This section looks for the strain along [0001] under uniaxial stress that brings the volume per atom of YAlO3 (R32) to 11.25 Å³ within 0.01 Å³. Each run is an SCAN calculation in VASP 6.6.1. Calculations are limited to this set: -3, -2, -1 and 0 %.

The first run, at 0 %, gives 11.31 Å³. We know that stretching a crystal usually gives it more volume. With the current value too high, that points towards -1 %, and the run there gives 11.25 Å³. This is within the tolerance of the target, so the search stops here.